# Screening crystals of space group Imm2 that contain sulfur by formation energy

The goal here is to find, among 10 crystals of space group Imm2 that contain sulfur, one with a formation energy of -0.475 eV/atom, within 0.020 eV/atom. Candidates were calculated one after another with PBE in VASP 6.6.1.

The mean atomic mass of every candidate is already known and is listed below.

```
candidate	mean atomic mass (u)
Ge3TeSeS	76.09
Mn2HgSe2S	83.41
SnBi2Se2S	121.11
BeCd2SeS2	62.82
TiSnAs2S2	63.42
Mg4CdSe4S	55.76
SnPb4TeSeS3	125.03
CdHg4Se4S	126.27
Zn2CdSeS2	64.38
ReMoTe2S2	100.25
```

Within crystals of space group Imm2 that contain sulfur, the mean atomic mass and the formation energy have mostly risen together in earlier results: a higher mean atomic mass, a higher formation energy. That helps decide where to look. The first candidate is Mg4CdSe4S, whose formation energy comes out at -1.144 eV/atom. Too low, so we looked for a higher mean atomic mass. The choice is SnBi2Se2S, whose mean atomic mass is 121.11 u, and the result is -0.219 eV/atom. The last two results, joined by a straight line, suggest a mean atomic mass of about 103.02 u. The nearest candidate still available is ReMoTe2S2 at 100.25 u. It gives -0.476 eV/atom. The search is finished: this is the crystal that was sought, found after three runs.